At what pressure does the band gap of WMo3Se2S6 (Cm) come to 0.60 eV, within 0.01 eV? Calculations with r2SCAN+D3(BJ) in GPAW answer this. The computed data cover only the settings 0, 2, 4 and 6 GPa.

The search starts at 0 GPa, with 0.90 eV. A value above the target at the outermost setting leaves settings on one side only. The next, 4 GPa, yields 0.69 eV. A straight line through the last two runs reaches the target at about 5.7 GPa, and the nearest available setting, 6 GPa, gives 0.61 eV. The target of 0.60 eV is thus met within the tolerance.